Which of 17 crystals that contain nitrogen has a density of 6.770 g/cm³, within 0.400 g/cm³? The density is calculated with PBEsol in VASP for one candidate at a time. Candidates and their known mean atomic mass:

```
candidate         mean atomic mass (u)
CaAlNO (Pmc2_1)                   24.3
MgAlNO (Pmc2_1)                   20.3
YSc2In3N6 (Cm)                    50.6
Al2GaIn2N5 (R3m)                  42.3
ZrTaNbN3 (Amm2)                   67.9
YSc3In2N6 (Amm2)                  44.8
WMoN2 (R3)                        77.0
Ga3B2P4N (R3m)                    36.9
Cs4N3Cl3 (Cm)                     68.0
Ta2WN3 (R32)                      98.0
Ni3AgN (Pm-3m)                    59.6
Sc3MoN (Pm-3m)                    49.0
Al4GaP4N (Imm2)                   31.6
ScAl2InN4 (P2/m)                  33.7
Zr3V2N5 (Immm)                    44.6
CaInTlN2 (Cm)                     77.5
YSc2AlN4 (Cmme)                   32.7
```

Guide for the choice: in earlier results on crystals that contain nitrogen, those with a higher mean atomic mass mostly had a higher density.

The search begins with ZrTaNbN3, which gives 10.386 g/cm³.

Above target. Zr3V2N5, whose mean atomic mass is lower at 44.6 u, gives 6.921 g/cm³.

This crystal satisfies the search for 6.770 g/cm³. Total: two runs.